**Reaching a chosen in-plane stress in NbW2Mo3 (C2/m) by adjusting biaxial strain in the (010) plane**

Calculations with PBEsol in VASP are used to determine the biaxial strain in the (010) plane at which the in-plane stress of NbW2Mo3 (C2/m) comes to -8.41 GPa, within a tolerance of 0.70 GPa. For this question we are restricted to runs at -1.6, -0.8, +0.8 and +1.6 %.

We begin at +1.6 %, where the calculation yields 6.79 GPa. The result up to this point is too high. It is known that more stretching needs more tensile stress, so the setting has to be shifted accordingly, and with -0.8 % the calculation gives -3.74 GPa. A linear estimate from the last two runs places the target at roughly -1.86 %, so the next run is at the nearest available setting, -1.6 %. It gives -7.98 GPa. This lies within the tolerance of the target, so the search ends here.